## Screening crystals of space group Ia-3 for a target formation energy

13 crystals of space group Ia-3 are candidates. Goal: formation energy -1.743 eV/atom within 0.100 eV/atom. The formation energy of each is computed in turn with MACE-MPA-0 in MACE 0.3.16. Earlier calculations give the following values of mean nearest-neighbour distance for the candidates.

| candidate | mean nearest-neighbour distance (Å) |
|---|---|
| In2Se3 | 2.72 |
| In2O3 | 2.17 |
| La2O3 | 2.42 |
| Al2O3 | 1.87 |
| Be3P2 | 2.17 |
| Ga2O3 | 1.97 |
| Cd3P2 | 2.59 |
| Cd3As2 | 2.69 |
| In2S3 | 2.61 |
| Hg3P2 | 2.57 |
| Sc2O3 | 2.10 |
| Zn3P2 | 2.39 |
| Zn3As2 | 2.50 |

The choice relies on earlier results for crystals of space group Ia-3: where the mean nearest-neighbour distance is larger, the formation energy is mostly higher.

1. Starting with Hg3P2, the calculation gives 0.253 eV/atom.
2. Above target. In2O3, whose mean nearest-neighbour distance is smaller at 2.17 Å, gives -1.747 eV/atom.

This is the crystal that was sought. The search ends.